### A target surface energy among films with (10-10) faces

Which of 10 films with (10-10) faces has a surface energy of 0.4 J/m², within 0.1 J/m²? We calculate the surface energy for one candidate at a time, using PBE in VASP. Earlier calculations provide a useful starting point. The table lists the mean nearest-neighbour distance of every candidate.

```
candidate      crystal structure    film  mean nearest-neighbour distance (Å)
ZrHfC2(10-10)               R-3m   3.8 Å                               2.1725
GaP(10-10)              wurtzite  13.5 Å                               2.3481
LaZnNi(10-10)              P-62m   6.3 Å                               2.6884
TaSiC2(10-10)             P6_3mc  11.1 Å                               1.9286
TiVC2(10-10)                R-3m   3.5 Å                               1.9832
Ba3BiN(10-10)           P6_3/mmc  20.2 Å                               2.9203
Sc(10-10)                    hcp   8.6 Å                               3.1391
Ni(10-10)                    hcp   8.6 Å                               2.4353
AlSb(10-10)             wurtzite   3.8 Å                               2.6551
ZrAlNi(10-10)              P-62m  17.9 Å                               2.5677
```

Among films with (10-10) faces, a larger mean nearest-neighbour distance has mostly gone with a lower surface energy in earlier results. This helps us decide which candidate to try.

Our first calculation is for ZrHfC2(10-10). The surface energy is 2.7 J/m². That is too high, so next we pick a crystal with a larger mean nearest-neighbour distance: Ba3BiN(10-10), at 2.9203 Å. It gives 0.4 J/m². That value is near enough to the target, and we stop here with this crystal.